Which of 10 crystals of space group R3m that contain oxygen has a band gap of 6.6 eV, within 0.1 eV? The band gap is calculated for one candidate at a time with G0W0@PBE in VASP. Prior to these calculations, all structures were relaxed using PBEsol.

The candidates and their mean atomic mass, which is already known, are given below.

| candidate | mean atomic mass (u) |
|---|---|
| AgPO3 | 37 |
| ScAlO3 | 24 |
| ZrHfSn2O6 | 60 |
| RbBrO3 | 43 |
| HfTiPb2O6 | 74 |
| AgCNO | 37 |
| Al2O3 | 20 |
| InGaZnO4 | 45 |
| AgAsO3 | 46 |
| AgNO3 | 34 |

Previous calculations on crystals of space group R3m that contain oxygen show that a smaller band gap is mostly found together with a higher mean atomic mass. The next candidate is chosen with this in mind. Calculation begins with RbBrO3, which gives 6.2 eV. Being too low, the last result points to a lower mean atomic mass. AgPO3, with 37 u, is calculated next and gives 3.2 eV. The result for AgPO3 moved away from the target, contrary to the rule of thumb, so mean atomic mass is not all that matters. The search continues. Since the value falls short of the target, the next candidate has a lower mean atomic mass. This is Al2O3 (20 u), which yields 6.6 eV. This is the crystal that was sought, and the search ends here.